Picking from crystals that contain platinum by mean nearest-neighbour distance

The aim is a crystal with a mean nearest-neighbour distance of 2.4932 Å, within 0.0200 Å, chosen from 11 crystals that contain platinum. Candidates are calculated one by one with PBEsol in GPAW.

Each candidate comes with a known mean atomic mass, given in this table.

<table>
<tr><th>candidate</th><th>structure</th><th>mean atomic mass (u)</th></tr>
<tr><td>PtRu</td><td>R-3m</td><td>148</td></tr>
<tr><td>Pt2Si</td><td>P-62m</td><td>139</td></tr>
<tr><td>KPtS6I</td><td>P312</td><td>61</td></tr>
<tr><td>Cu3Pt</td><td>Fm-3m</td><td>96</td></tr>
<tr><td>MnCo6Pt</td><td>P4/mmm</td><td>75</td></tr>
<tr><td>YZrPt2</td><td>Amm2</td><td>143</td></tr>
<tr><td>Ti2CoPt</td><td>P4/mmm</td><td>87</td></tr>
<tr><td>Pd3PtGe4</td><td>Pm</td><td>101</td></tr>
<tr><td>Hf2NiPtSi2</td><td>P2_1/m</td><td>111</td></tr>
<tr><td>Li2PtH4</td><td>I4/mmm</td><td>30</td></tr>
<tr><td>MnCu2PtS4</td><td>Fmm2</td><td>63</td></tr>
</table>

For crystals that contain platinum, I know from earlier results that the mean nearest-neighbour distance mostly rises with the mean atomic mass. Where I need a larger mean nearest-neighbour distance, I pick a candidate whose mean atomic mass is higher.

I start with YZrPt2, whose mean nearest-neighbour distance comes out at 2.7906 Å. Since the value lies above the target, I choose a crystal with a lower mean atomic mass. This is Pd3PtGe4 (101 u), which gives 2.4838 Å. That is within the tolerance, so this is the crystal I was looking for.